## Tuning the transverse strain of Ti2S3O (Amm2) through the strain along [010] under uniaxial stress

Calculations with LDA in CP2K locate the strain along [010] under uniaxial stress at which the transverse strain of Ti2S3O (Amm2) comes to -0.13 %, accepting a deviation of 0.02 %. We compute this quantity only at -1.6, -0.8, +0.8 and +1.6 %.

At -0.8 %, the calculation yields 0.12 %. The value so far is too high. Since a crystal that is stretched in one direction usually shrinks across it, the next run uses +1.6 %, which gives -0.23 %. A straight line through the last two runs reaches the target at about +0.91 %. The nearest available setting, +0.8 %, gives -0.12 %. With this value inside the tolerance around the target of -0.13 %, the search concludes.